The share of In replaced by Al at which the band gap of In4BP5 (Cm) reaches 0.521 eV, within 0.050 eV, is sought by calculations with r2SCAN in VASP 6.6.1. Calculations can be carried out at 0, 25, 50, 75 and 100 % and at no other settings.

The first run, at 75 %, gives 1.158 eV. A second run at 50 % is needed, because the first value is too high and one run gives no direction. It yields 1.038 eV.

Since the target was approached but not reached, the next run is made further on, at 0 %, giving 0.541 eV. With this, 0.521 eV is reached within the tolerance, and no further setting is tried.